The aim is to find, among 13 crystals of space group Pmn2_1, a crystal whose density equals 6.7 g/cm³ to within 0.2 g/cm³. Candidates are evaluated successively by r2SCAN calculations with the unnamed code. The table below lists the previously known mean atomic mass of each candidate.

| candidate | mean atomic mass (u) |
|---|---|
| Ag3PS4 | 60.4 |
| MnCu2SiS4 | 42.3 |
| AlInP2 | 50.9 |
| AlHO2 | 15.0 |
| BaCaH4 | 30.2 |
| CaBi2O6 | 61.6 |
| Ni3RuSiGe | 63.0 |
| Bi2IBrO2 | 109.5 |
| TaPtSi2 | 108.0 |
| GaInP2 | 61.6 |
| NiPdSi2 | 55.3 |
| GaInN2 | 53.1 |
| GaInAs2 | 83.6 |

As earlier results for crystals of space group Pmn2_1 show, candidates whose mean atomic mass is higher usually have a density that is higher as well. The search is steered by this trend. We begin with Ni3RuSiGe, for which the density comes out as 8.9 g/cm³. The value lies above the target. The next candidate, MnCu2SiS4, has a lower mean atomic mass of 42.3 u and gives 3.8 g/cm³. A linear estimate places the target at a mean atomic mass of about 54.1 u. Among the candidates still available, GaInN2 (53.1 u) lies nearest and returns 6.6 g/cm³. Accordingly, this is the crystal in question, and the search ends here.